This search targets a mean nearest-neighbour distance of 2.0598 Å, within 0.0010 Å, for TiO (C2/m), varying the biaxial strain in the (001) plane. All runs use r2SCAN in VASP 6.6.1. Calculations are available only at the following settings: -1, 0, +1 and +2 %.

A first calculation at 0 % gives 2.0426 Å.

It is known that stretching a crystal usually moves its atoms apart. As the value was too low, the search moved to +1 %, and the result was 2.0517 Å.

From a straight line through the two latest runs, the target lies at about +1.9 %. The nearest setting available is +2 %. It gives 2.0592 Å.

This meets the target within the tolerance. In total, three runs were needed.

The table below lists all runs described above, in the order in which they were made.

```
strain (%)  mean nearest-neighbour distance (Å)
0                                        2.0426
1                                        2.0517
2                                        2.0592
```